### Finding the share of Zn replaced by Mg that gives ZnSiN2 (Pna2_1) a chosen lattice parameter a

Here we search for the share of Zn replaced by Mg that gives ZnSiN2 (Pna2_1) a lattice parameter a of 5.274 Å, to within 0.002 Å. The calculations are done with PET-MAD-S 1.6, using UPET. Only the following settings are open to us for calculations: 0, 25, 50, 75 and 100 %. Any answer must come from one of these.

The search starts at 0 %, where the result is 5.233 Å. A value that is too low at an extreme setting narrows the search a good deal: only the settings on one side are left. Following this, we move on to 50 %. The calculation gives 5.254 Å. A linear estimate from the last two runs puts the target at about 98 %. The nearest setting we can use is 100 %, which gives 5.274 Å. We have reached 5.274 Å within the tolerance, and the search ends here.

It helps to see all the runs side by side, so they are summarized below in the order in which they were done.

```
share replaced (%)  a (Å)
0                   5.233
50                  5.254
100                 5.274
```